At which pressure does the lattice parameter a of TiC (rock salt) reach 4.2762 Å, within 0.0020 Å? We answer this with AM05 calculations in VASP. The calculations are limited to a fixed set of settings, namely 0, 2.5, 5 and 7.5 GPa.

A first calculation at 7.5 GPa yields 4.2511 Å. So far the value is too low. Since pressure usually shortens the lattice parameters, the next run moves to the side that this points to, with 5 GPa, and gives 4.2633 Å.

A straight line through the last two runs reaches the target at about 2.4 GPa. The nearest available setting is 2.5 GPa, which gives 4.2760 Å. That is within the tolerance, so the search stops here.